Sought: which of 8 films with (10-10) faces has a minimum direct gap of 3.0 eV, within 0.1 eV. The minimum direct gap is calculated with HSE06 in the unnamed plane-wave code, one candidate at a time.

Earlier calculations give the following values of mean nearest-neighbour distance for the candidates.

```
candidate	crystal structure	film	mean nearest-neighbour distance (Å)
K2Ge2Pb2O7(10-10)	P-3	10.0 Å	1.95
ZrGe2O6(10-10)	P-31m	12.7 Å	1.86
Mg3N2(10-10)	P6_3/mmc	9.0 Å	2.04
In2S3(10-10)	R-3c	3.8 Å	2.47
AlCuO2(10-10)	P6_3/mmc	12.3 Å	1.86
AlAgO2(10-10)	P6_3/mmc	10.0 Å	1.93
CsIBr2(10-10)	R-3m	14.8 Å	2.96
SrNiO3(10-10)	P6_3mc	9.3 Å	1.98
```

The choice was guided by earlier results for films with (10-10) faces: where the mean nearest-neighbour distance is larger, the minimum direct gap is mostly smaller.

1. The first candidate is ZrGe2O6(10-10), with a minimum direct gap of 4.7 eV.
2. The value lies above the target. A larger mean nearest-neighbour distance is therefore sought, and In2S3(10-10), at 2.47 Å, gives 3.0 eV.

This crystal matches the target, so the search is stopped. Total: two runs.